### Tuning the volume per atom of ZrZnTl2S4 (C2/m) by biaxial strain in the (001) plane

We searched for the biaxial strain in the (001) plane that brought the volume per atom of ZrZnTl2S4 (C2/m) to 23.97 Å³, to within 0.05 Å³, using PET-MAD-S 1.6 calculations in UPET. Only a fixed set of settings was available for the simulations: 0, +1, +2 and +3 %.

Starting at 0 %, the calculation returned 23.34 Å³.

With the current value too low, the search drew on a basic fact: stretching a crystal usually gives it more volume. Following it, the next run was made at +1 % and gave 23.56 Å³.

Fitting a straight line to the last two runs gave an estimate of about +2.9 %. The closest available setting was +3 %, and it yielded 24.06 Å³.

The results at +1 % and +3 % fell on either side of the target, so the search moved to +2 %, which gave 23.80 Å³.

In the end the target of 23.97 Å³ was bracketed but not met. The results for the neighbouring settings +2 % and +3 % both fell outside the tolerance, with +3 % nearer at 24.06 Å³. Joining them with a straight line gave an estimate of about +2.7 % for the point where the target would be reached.

The following table gathers the runs described so far, from first to last.

| strain (%) | volume per atom (Å³) |
|---|---|
| 0 | 23.34 |
| 1 | 23.56 |
| 3 | 24.06 |
| 2 | 23.80 |